The aim here is to find the share of Ru replaced by Al that gives ScRu (CsCl type) a density of 3.03 g/cm³, within 0.20 g/cm³. All runs use r2SCAN, in the unnamed code. The available runs are limited to 0, 25, 50, 75 and 100 %.

The first setting is 25 %. It gives 6.25 g/cm³. This lies above the target. To find the direction, a second run is made at 0 %. The result is 7.45 g/cm³.

By a linear estimate from the last two runs, the target lies at about 92 %. The next run is at 100 %, the closest setting. It gives 3.12 g/cm³. With this, the target is reached. Three runs were needed in total.